### Band gap of Ga2AsP (P-4m2) as a function of biaxial strain in the (100) plane

The question is this. At what biaxial strain in the (100) plane does the band gap of Ga2AsP (P-4m2) reach 1.578 eV, within 0.010 eV? We answer it with G0W0@PBE calculations in VASP. The calculations used structures already relaxed with a different method, PBE. Calculations can be run at -1, 0, +1 and +2 %, and at no other setting.

A first calculation at 0 % gives 1.538 eV. The value is below the target. To find out which way to move, we add a run at +1 %. This gives 1.334 eV. That step went the wrong way. We turn back and try -1 %, on the other side. It gives 1.605 eV. We stop here with no setting found. Between the neighbours -1 % and 0 %, the results straddle 1.578 eV. Neither is within the tolerance. -1 % is nearest, giving 1.605 eV. A straight line through both results hits the target at around -0.6 %.

All of these runs are collected in the following table. They appear in the order they were carried out.

```json
[
  {"strain (%)": 0, "band gap (eV)": 1.538},
  {"strain (%)": 1, "band gap (eV)": 1.334},
  {"strain (%)": -1, "band gap (eV)": 1.605}
]
```